A search over the share of B replaced by Ga for a given bulk modulus of BP (zinc blende)

The exercise asked at which share of B replaced by Ga the bulk modulus of BP (zinc blende) reached 70.4 GPa, within 5.0 GPa. Calculations with SevenNet-0 in SevenNet were used to answer it. Calculations were limited to the settings 0, 25, 50, 75 and 100 %.

We began at 0 % and obtained 184.8 GPa. With the first run at the end of the available range and its result too high, every remaining candidate lay on one side. We took 50 % next and obtained 98.0 GPa. The linear estimate from the last two runs was about 66 %. The closest setting available was 75 %, and it gave 84.0 GPa. According to a straight line through the two latest points, the target lay near 99 %. A run at 100 %, as close to this as possible, gave 71.1 GPa. The result was close enough to 70.4 GPa, within the tolerance, and the search stopped here.